Our goal is a crystal with a density of 3.31 g/cm³, within 0.10 g/cm³, among 12 crystals that contain antimony. With HSE06 in VASP, we calculate one candidate at a time until we find one.

For each candidate we already know the mean atomic mass, as listed below.

```
candidate    structure  mean atomic mass (u)
InSb              R-3m                118.29
Al2Ga4Sb3P3       P3m1                 65.92
AlSb         NiAs type                 74.37
SrMg2Sb2         P-3m1                 75.95
Al2GaSb3          Imm2                 81.49
Ga2SbAs           P3m1                 84.03
TlSbF8            Amm2                 47.81
InSb          wurtzite                118.29
NaLi2Sb        Heusler                 39.66
LiLuRhSb         F-43m                101.64
Ga8Sb7P           P3m1                 90.07
InCdSbSe           R3m                106.99
```

The choice of candidates is guided by earlier results for crystals that contain antimony, in which a higher mean atomic mass mostly comes with a higher density.

As a first candidate we take Ga2SbAs, which gives 5.40 g/cm³. Too high. A crystal with a lower mean atomic mass should bring us closer, so we try NaLi2Sb with 39.66 u, which gives 3.35 g/cm³. With this result the search is over, because this crystal is the one being sought.